In this example we had 13 crystals of space group P3 and wanted to find one with a minimum direct gap of 3.09 eV, within 0.10 eV. We calculated the minimum direct gap with PBE in GPAW, one candidate at a time.

The formation energy of each candidate was already known from earlier calculations. We listed these values in the table below.

```
candidate  formation energy (eV/atom)
Si2SnCO8                        -1.88
SiGe2PbO8                       -1.54
Si5GeSnC5                        0.12
K4TaSbO6                        -1.85
TiSi2CO8                        -2.30
Si2GeCO8                        -1.90
Si5SnPbC5                        0.35
ZrSiGe2O8                       -2.24
HfSiGe2O8                       -2.23
K3S2O                           -1.02
Si5Ge7                           0.04
Si3GeO8                         -2.39
SiGe2SnO8                       -1.75
```

Our choice was guided by earlier results for crystals of space group P3. In those, a higher formation energy had mostly come with a smaller minimum direct gap. Our first calculation was for Si3GeO8, which gave 4.45 eV. This was too high, so next we chose a crystal with a higher formation energy: SiGe2PbO8, whose formation energy is -1.54 eV/atom. It gave 1.79 eV. The last two results defined a straight line, which met the target at a formation energy of about -1.96 eV/atom. We chose Si2GeCO8 (-1.90 eV/atom) as the closest match and obtained 4.14 eV. From a linear estimate through the last two points, the target lay near a formation energy of -1.74 eV/atom. The nearest candidate left was SiGe2SnO8, with -1.75 eV/atom. Its result was 3.04 eV. This crystal met the target of 3.09 eV within the tolerance, so we stopped.